To identify which of 13 crystals of two elements has a Debye temperature of 578.75 K within 10.00 K, we compute the Debye temperature of individual candidates sequentially with PBEsol in VASP 6.6.1. The following table gives the mean nearest-neighbour distance of the candidates, taken from previous calculations.

| candidate | mean nearest-neighbour distance (Å) |
|---|---|
| AlAs (wurtzite) | 2.4574 |
| NbS (I4_1md) | 2.4897 |
| TlBr (CsCl type) | 3.3900 |
| VRu3 (Cu3Au type) | 2.6572 |
| Ca3Pb (Cu3Au type) | 3.5318 |
| RbH (rock salt) | 2.9636 |
| AlW3 (Pm-3n) | 2.5520 |
| AlPt3 (Cu3Au type) | 2.7384 |
| PdSi2 (I4/mcm) | 2.4490 |
| TaW3 (P4_2/mmc) | 2.6134 |
| PtRu5 (P-6m2) | 2.6147 |
| Al2O3 (Cmc2_1) | 1.7301 |
| Mg3In (P6_3/mmc) | 3.1391 |

For crystals of two elements, prior data suggest that the mean nearest-neighbour distance and the Debye temperature move in opposite directions: a larger mean nearest-neighbour distance mostly coincides with a lower Debye temperature. This relation is used to guide the search.

The search starts with PdSi2, which gives 336.78 K. The value lies below the target. The next candidate, Al2O3, has a smaller mean nearest-neighbour distance of 1.7301 Å and gives 577.38 K. Its result meets the target of 578.75 K, so this is the crystal that was looked for.